The task in this entry is to find the pressure at which the density of CdSnO2 (P4mm) comes to 6.86 g/cm³, with a tolerance of 0.02 g/cm³. I use PBE+D3(BJ) in GPAW 26.7.0. The available settings are limited to 0, 0.5, 1 and 2 GPa. No other settings can be run.

I start at 0 GPa and obtain 6.49 g/cm³. I next try 0.5 GPa, because the current value is too low and pressure raises the density. The run gives 6.59 g/cm³. A straight line through the last two runs reaches the target at about 1.85 GPa. The nearest setting available is 2 GPa, which gives 6.87 g/cm³. The result falls inside the tolerance, and I stop the search at this point.